At which pressure does the lattice parameter c of Hg3Te2Se (I-4m2) equal 18.5811 Å, within 0.0300 Å? Stillinger-Weber calculations in LAMMPS are used to answer this. Runs are available at 0, 2, 4 and 6 GPa and at no intermediate or further settings.

The first calculation is done at 0 GPa and gives 19.0332 Å. Because pressure usually shortens the lattice parameters, a value that is too high indicates which side to search. The next setting was 4 GPa, and the result was 18.5756 Å. This meets the target within the tolerance. The search stops here, with two runs made in total.